Share of Cd replaced by Zn as a means of setting the Young's modulus of Cd4Te2SeS (Amm2)

Using LAMMPS 22 Jul 2025 and Stillinger-Weber, a series of runs was performed on Cd4Te2SeS (Amm2) to locate the share of Cd replaced by Zn at which its Young's modulus equals 74 GPa within 1 GPa. Results can be obtained at 0, 25, 50, 75 and 100 %, but not at intermediate or further settings.

At 25 %, the initial calculation yields 66 GPa. Being below the target, the first value does not by itself indicate how to proceed, so 0 % is tried next and gives 65 GPa.

Since the last change was in the wrong direction, 75 % is tried instead and yields 78 GPa. According to a straight line through the last two values, the target should be met at roughly 52 %. The run at 50 %, the nearest setting available, gives 71 GPa. Neither 50 % nor 75 %, the two neighbouring settings whose results enclose 74 GPa, comes within the tolerance. The nearer result belongs to 50 % and amounts to 71 GPa. A linear estimate between the two points gives about 61 % for the target.